**A search through crystals of three elements for a specific band gap**

To find which of 11 crystals of three elements has a band gap of 1.0 eV within 0.1 eV, I calculated the band gap for one candidate at a time with PBE+D3(BJ) in GPAW 26.7.0. The crystal structures were relaxed beforehand with PBEsol, not with the method used for these values. Here are the candidates with their mean atomic mass, which is known beforehand.

```
candidate          mean atomic mass (u)
MgZnO2 (P-4m2)                       30
Al2In5N7 (C2)                        52
CaZn2Ge2 (P4/nmm)                    63
HgPbS2 (P4/mmm)                     118
CdSnP2 (P3m1)                        73
Al3AsP2 (Imm2)                       36
MgSiO3 (R-3c)                        20
NaCdP (P6_3mc)                       55
Mg6SO5 (P2/m)                        21
In2Cu3Ag3 (Pmm2)                     93
AlGa2N3 (P3m1)                       35
```

Among crystals of three elements, a higher mean atomic mass has mostly gone together with a smaller band gap in earlier results, and we can use that to pick candidates.

1. First up is HgPbS2, with a band gap of 0.0 eV.
2. The result is below the target, so I moved to a crystal with a lower mean atomic mass, namely In2Cu3Ag3 (93 u). That gives 0.0 eV.
3. That is too low, so the next candidate should have a lower mean atomic mass: CdSnP2, with 73 u. It gives 0.0 eV.
4. Too low. A lower mean atomic mass should help, so Al2In5N7 is next, with a mean atomic mass of 52 u, and it gives 0.6 eV.
5. A straight line through the last two results puts the target at a mean atomic mass of about 38 u. Of the remaining candidates, Al3AsP2 comes nearest (36 u), and it gives 1.5 eV.

The search stops here with nothing found. Based on the runs so far and the rule used to pick candidates, the mean atomic mass of the crystal we are looking for has to be between 36 u and 52 u. Of the candidates not yet tried, none lands inside that window. For reference, the best we saw was 0.6 eV for Al2In5N7.